The pressure at which Si7Ge (Amm2) reaches a given minimum optical phonon frequency

Question: at which pressure does the minimum optical phonon frequency of Si7Ge (Amm2) reach 77.5 cm⁻¹, within 0.7 cm⁻¹? Calculations with PET-OMAD-S in UPET 0.3.1 answer it. The set of possible settings is fixed. It consists of 0, 1.5, 3, 4.5 and 6 GPa.

The search begins at 0 GPa, with a result of 80.7 cm⁻¹. The first run used a setting at one end of the range. Its result was too high. Only settings on one side remain. The next run uses 1.5 GPa and gives 77.3 cm⁻¹. This lies within the tolerance. The search ends.